Using SIESTA 5.4.2 with PBE, we search for the pressure at which the lattice parameter a of TaVO5 (I4mm) equals 5.121 Å within 0.001 Å. Calculations are possible at 0, 2, 4 and 6 GPa, but not at any setting in between.

We start at 0 GPa, which gives 5.140 Å.

The current value is too high, and pressure usually shortens the lattice parameters. This points towards 4 GPa, where the result is 5.121 Å.

This is within the tolerance, so the search stops here.